Adjustment of strain along [001] under uniaxial stress to reach a specified volume per atom for SrTiO3 (I4/mcm)

The strain along [001] under uniaxial stress required for the volume per atom of SrTiO3 (I4/mcm) to reach 12.34 Å³, within a tolerance of 0.01 Å³, is located by a series of PET-OMat-S runs in UPET. The search was confined to the discrete settings -1, 0, +1 and +2 %.

The search is started at 0 %, where 12.23 Å³ is obtained. The current value was too low. Given that stretching a crystal usually gives it more volume, a run at +1 % was carried out, and 12.29 Å³ was found. From a straight line through the two most recent results, the target is expected at about +1.8 %. At +2 %, the nearest available setting, 12.34 Å³ is obtained. The target of 12.34 Å³ is thus met within the tolerance, and no further runs were required.

Every run is reported in the table below in the order in which it was made.

```json
[
  {"strain (%)": 0, "volume per atom (Å³)": 12.23},
  {"strain (%)": 1, "volume per atom (Å³)": 12.29},
  {"strain (%)": 2, "volume per atom (Å³)": 12.34}
]
```